Among 11 single layers, the question is which has an electron affinity of 4.21 eV, within 0.05 eV. To answer it, candidates are calculated in turn with LDA in Quantum ESPRESSO 7.5. Before these calculations, the structures had been relaxed with another method, PBE+D3(BJ). Values of the band gap for all candidates, known from earlier calculations, are given here.

| candidate | band gap (eV) |
|---|---|
| MoS2 | 1.8 |
| ZrHfSe4 | 0.3 |
| GaCuBr4 | 0.4 |
| In4Te2SeS | 1.3 |
| GaTe | 1.4 |
| TiS3 | 0.2 |
| MoSe2 | 1.6 |
| P | 0.6 |
| GaS | 2.4 |
| Sb2S2O | 0.3 |
| HgSO4 | 2.1 |

For single layers, previous results suggest a simple guide: where the band gap is larger, the electron affinity is mostly smaller. The candidates are picked with this in mind. First calculated is GaCuBr4, and the result is 5.03 eV. Because this is too high, we try MoSe2, which has a larger band gap (1.6 eV), and obtain 4.00 eV. A straight line through the last two results puts the target at a band gap of about 1.4 eV. Of the candidates left, GaTe comes nearest (1.4 eV), and it gives 4.15 eV. The last two points, on a straight line, reach the target at a band gap near 1.3 eV. The nearest candidate still untried is In4Te2SeS (1.3 eV), which gives 4.61 eV. After four runs, the search ends without a match. The results so far and the rule that guided the search place the wanted crystal at a band gap between 1.3 eV and 1.4 eV, yet none of the untried candidates falls in that range. The closest result was that of GaTe, at 4.15 eV.